**Finding the strain along [001] under uniaxial stress that gives Zr2CoSi2 (C2/m) a chosen mean nearest-neighbour distance**

We want to find the strain along [001] under uniaxial stress at which Zr2CoSi2 (C2/m) has a mean nearest-neighbour distance of 2.452 Å, give or take 0.001 Å. To get there we run PBEsol calculations in Quantum ESPRESSO 7.5. The list of possible settings is short: -1.5, -0.75, 0, +0.75 and +1.5 %. Nothing outside that list can be run.

The first run is at +1.5 %, and it gives 2.454 Å.

Here the physics tells us where to go: stretching a crystal usually moves its atoms apart. Our value is too high, so we step to +0.75 % and get 2.451 Å.

Close enough, so no further runs are needed.